### Screening crystals of three elements for a target minimum direct gap

Which of 15 crystals of three elements reaches a minimum direct gap of 1.60 eV, within 0.10 eV? Candidates are calculated one after another with r2SCAN in GPAW 26.7.0. Geometries come from an earlier relaxation with PBEsol. Each candidate's mean atomic mass is known in advance:

```
candidate  structure  mean atomic mass (u)
Ca2ZnN2       I4/mmm                    35
YScN2           P3m1                    40
Lu2Hf2O7       Fd-3m                    74
Li2CuSb        F-43m                    50
Ga5InSb6          R3                    99
Pb6SeS5        P-6m2                   124
Na2WO4        spinel                    42
Ag2AuCl3       P-3m1                    87
GeSnTe2           Cm                   112
MgTa2O6         Cmmm                    54
Cd2SeS         P-4m2                    84
RbYTe2          R-3m                   107
ScAl3N4         P3m1                    23
Al2GaP3        I-4m2                    36
MgZnO2          R-3m                    30
```

In earlier results for crystals of three elements, the mean atomic mass and the minimum direct gap mostly move in opposite directions. A candidate with a higher mean atomic mass is therefore expected to have a smaller minimum direct gap.

1. First run: Na2WO4, giving 5.59 eV.
2. The value is too high. Pb6SeS5, whose mean atomic mass is higher at 124 u, gives 1.51 eV.

That meets the target within the tolerance. This crystal is the one sought, and the search ends here.